At which strain along [100] under uniaxial stress does Hf3SnO8 (Pmm2) have a density of 9.408 g/cm³? A deviation of up to 0.004 g/cm³ is accepted. The search uses PBE calculations run in VASP. The set of accessible settings is limited to -2, -1, 0, +1 and +2 %.

A first run at 0 % gives 9.455 g/cm³. The last result was too high. It follows from physics that stretching a crystal usually lowers its density. The search accordingly proceeds to +1 %. The run gives 9.432 g/cm³. By a straight line through the last two points, the target lies near +2.0 %. +2 % is the nearest setting available. It yields 9.406 g/cm³. The target of 9.408 g/cm³ is met within the tolerance. The search stops here.